# The transverse speed of sound of crystals that contain silicon: looking for a match

Among 12 crystals that contain silicon, the search is for a crystal with a transverse speed of sound of 2.72 km/s, allowing 0.08 km/s. Each candidate's transverse speed of sound is computed in turn with r2SCAN in the unnamed plane-wave code.

Earlier calculations provide the volume per atom of each candidate, as listed below.

| candidate | structure | volume per atom (Å³) |
|---|---|---|
| SiGeO4 | F-43m | 18.699 |
| TaSi2 | P6_422 | 14.409 |
| TiPdSi | half-Heusler | 16.624 |
| Ti2Pt2SiGe | P-4m2 | 17.175 |
| SiGe6Sn5 | P31m | 27.317 |
| Si9Ge2Sn | P31m | 21.573 |
| Cu4SiGeTe6 | Cm | 26.429 |
| CuAgSi4P6 | Cm | 18.613 |
| TaNbW2Si8 | P-1 | 13.967 |
| NiRuSi2 | P2_1 | 11.996 |
| SiSnC2 | P3m1 | 13.108 |
| NbSi2 | I4/mmm | 14.651 |

Among crystals that contain silicon, previous calculations indicate that a larger volume per atom usually goes with a lower transverse speed of sound. This trend informs which candidate to examine next.

Beginning with TiPdSi, the transverse speed of sound is found to be 3.24 km/s. The last result lies above the target, which points to a crystal with a larger volume per atom. SiGeO4, at 18.699 Å³, produces 4.24 km/s. With SiGeO4, the value moved in the wrong direction, a reminder that the volume per atom is only a rough guide. The search proceeds. Since the value is too high, the next candidate should have a larger volume per atom. SiGe6Sn5, with 27.317 Å³, gives 2.69 km/s. That matches the target of 2.72 km/s, so this crystal is the one being looked for.